Target: a density of states near the Fermi level of 1.17 states/eV per atom for Nb3Ru4Mo (Pmmm), to within 0.01 states/eV per atom. Variable: pressure. Calculations: r2SCAN, GPAW. Calculations are available only at 0, 5, 10 and 20 GPa.

The first run, at 0 GPa, gives 1.06 states/eV per atom. Run 1 was placed at a boundary setting and returned a value below the target. All remaining candidates lie on one side of it. The next run, at 10 GPa, returned 1.11 states/eV per atom. A straight line through the last two results puts the target near 22.0 GPa. At 20 GPa, the nearest setting available, the value is 1.18 states/eV per atom. This meets the target: at 20 GPa, the value is 1.18 states/eV per atom. The search took three runs.

Below, each run described above appears in the order it was made.

\begin{tabular}{lr}
\hline
pressure (GPa) & DOS within 0.2 eV of the Fermi level (states/eV per atom) \\
\hline
0 & 1.06 \\
10 & 1.11 \\
20 & 1.18 \\
\hline
\end{tabular}